The task is to find which of 12 crystals that contain hafnium has a density of 7.01 g/cm³, within 0.20 g/cm³. The density is calculated for one candidate at a time with PBE in CP2K.

The mean atomic mass of each candidate, known beforehand, is given in the table below.

| candidate | mean atomic mass (u) |
|---|---|
| ZrHfSi2O8 (I-4m2) | 38 |
| Sr2HfRuO6 (P4/mmm) | 55 |
| HfSnO4 (P-42_1m) | 60 |
| HfTi2O6 (C2) | 41 |
| HfGe2SnO8 (Cmmm) | 48 |
| Zr2HfN3 (P-3m1) | 67 |
| HfTiWMoSi4 (Pm) | 77 |
| HfTaC2 (P6_3mc) | 96 |
| ZrHfTi2Si4 (Pmmm) | 60 |
| ZrHfSiO6 (P2) | 44 |
| Na5Li3HfO6 (R3) | 27 |
| ZrHfS4 (P-4m2) | 66 |

For crystals that contain hafnium, previous results indicate that the density is mostly higher when the mean atomic mass is higher. This is used to order the candidates.

For HfTi2O6, the first candidate, the calculation gave 3.23 g/cm³.

The result falls short of the target. The next candidate is therefore Zr2HfN3, whose mean atomic mass is higher at 67 u. Its result was 9.36 g/cm³.

Drawing a straight line through the previous two results pointed to a mean atomic mass of about 57 u. Among those left, Sr2HfRuO6 (55 u) was closest. Its result was 6.88 g/cm³.

This identifies the crystal in question, and no further candidates were examined.